Search among crystals of space group Cm for a target density

Among 11 crystals of space group Cm, a density of 6.23 g/cm³, within 0.07 g/cm³, is sought. Each candidate is calculated in turn with LDA in CP2K.

Known mean atomic mass of the candidates:

```json
[
  {"candidate": "Ga3BAs3N", "mean atomic mass (u)": 57},
  {"candidate": "AlGaInSb3", "mean atomic mass (u)": 96},
  {"candidate": "Zn4TeSeS2", "mean atomic mass (u)": 67},
  {"candidate": "ZrTi3O8", "mean atomic mass (u)": 30},
  {"candidate": "AlInBSb3", "mean atomic mass (u)": 86},
  {"candidate": "MoTeS", "mean atomic mass (u)": 85},
  {"candidate": "Ge2Bi2Te3Se2", "mean atomic mass (u)": 123},
  {"candidate": "Ti2As3P2I3", "mean atomic mass (u)": 76},
  {"candidate": "AlGa4InAs6", "mean atomic mass (u)": 73},
  {"candidate": "BiSb3Te2Se4", "mean atomic mass (u)": 115},
  {"candidate": "Sn2Sb2Te3Se2", "mean atomic mass (u)": 114}
]
```

Earlier results for crystals of space group Cm show that a higher mean atomic mass mostly goes with a higher density. This guides the choice of candidates.

The search starts with Ga3BAs3N, which gives 5.57 g/cm³.

The value falls short of the target, so the next candidate has a higher mean atomic mass. AlGa4InAs6, at 73 u, gives 5.22 g/cm³.

The result for AlGa4InAs6 moved away from the target, against the rule of thumb, so mean atomic mass is not all that counts. To raise the result, I turned to AlGaInSb3, which has a higher mean atomic mass of 96 u. Its result is 5.34 g/cm³.

The value lies below the target, so Ge2Bi2Te3Se2 is chosen for its higher mean atomic mass, 123 u. It yields 7.02 g/cm³.

Following a linear estimate, the target should lie at a mean atomic mass of about 110 u. No remaining crystal is closer to this than Sn2Sb2Te3Se2, at 114 u. Its result is 6.26 g/cm³.

The result is within the tolerance. This crystal is the one sought, found after five runs.